The question here is at which biaxial strain in the (001) plane the strain normal to the plane of TaNb5Al4Mo6 (C2) reaches -0.6 %, to within 0.1 %. We answer it with PBE calculations in VASP. The set of possible runs is fixed: -2.4, -1.2, +1.2 and +2.4 %.

The search begins with a run at -1.2 %, giving 0.8 %. The current value is too high. It is known that a crystal that is stretched in a plane usually gets thinner across it, so +1.2 % is the sensible next step. The run at +1.2 % gives -0.7 %.

The result lies within the tolerance, which ends the search after two runs. By interpolation between the runs, exactly -0.6 % would fall at about +1.04 %.